Among 13 films that contain tin, a crystal with an ionisation energy of 7.53 eV is sought, with a tolerance of 0.10 eV. Each candidate is calculated in turn, using LAK in VASP. The geometries used here come from an earlier relaxation with PBEsol. The table below lists the band gap for each candidate. The values come from earlier calculations.

| candidate | crystal structure | film | band gap (eV) |
|---|---|---|---|
| SnO2(0001) | P3_221 | 10.4 Å | 2.3 |
| CdSnO3(001) | C2/m | 7.0 Å | 1.8 |
| PbSnS2(10-10) | R-3m | 7.1 Å | 1.1 |
| Ge2SnO6(001) | C2/c | 10.6 Å | 1.9 |
| SnF2(111) | fluorite | 6.7 Å | 4.1 |
| Sn2SeS(11-20) | R-3m | 8.3 Å | 1.1 |
| SnS(110) | rock salt | 12.2 Å | 0.9 |
| Si3Sn(11-20) | P3m1 | 6.0 Å, H-capped | 2.6 |
| SnSiO4(010) | Cmmm | 6.4 Å | 2.3 |
| SnPbSe2(110) | – | 9 Å, Sn at the surface | 1.2 |
| SnS2(001) | Fd-3m | 10.3 Å | 1.4 |
| HfSnO4(010) | Cmmm | 13.6 Å | 2.5 |
| Sn2SeS3(110) | Imm2 | 15.7 Å | 1.0 |

The choice of candidates rests on earlier results for films that contain tin. In these, the ionisation energy is mostly higher where the band gap is larger.

The search starts with Sn2SeS3(110), which gives 6.11 eV. A result that is too low calls for a larger band gap. The candidate Ge2SnO6(001) has 1.9 eV. It yields 7.58 eV. This crystal is therefore the one that was sought.